Finding a crystal with a chosen formation energy among crystals that contain niobium

This search covers 11 crystals that contain niobium. The target is a formation energy of -1.016 eV/atom, within 0.050 eV/atom, calculated with PET-OMat-S in UPET for one candidate at a time.

The mean nearest-neighbour distance of every candidate is known from previous calculations and is tabulated as follows.

```
candidate,structure,mean nearest-neighbour distance (Å)
Ta4Nb2CN5,Pm,2.101
Zr2HfNb2N5,Immm,2.240
Nb2NiWMo4,P4/nmm,2.724
Ta3NbW4,Pmmm,2.786
NbN,zinc blende,2.073
ZrNbSi2,P2_1/m,2.560
HfTaNbN3,P2_1/m,2.196
Ta2Nb3N5,P-6m2,2.236
TiNbAl2,P4/mmm,2.840
Ta3Nb3P2C4,R32,2.212
Nb4Pd3P8,P-4m2,2.514
```

For crystals that contain niobium, previous results indicate that the formation energy is mostly higher where the mean nearest-neighbour distance is larger. Candidates are chosen accordingly.

The first candidate is Ta3Nb3P2C4, whose formation energy comes out as -0.223 eV/atom. Since the result is too high, Ta4Nb2CN5 is chosen next for its smaller mean nearest-neighbour distance of 2.101 Å. The result is -1.016 eV/atom. This lies within the tolerance of the target, and the crystal is the one looked for. The search ends after two runs.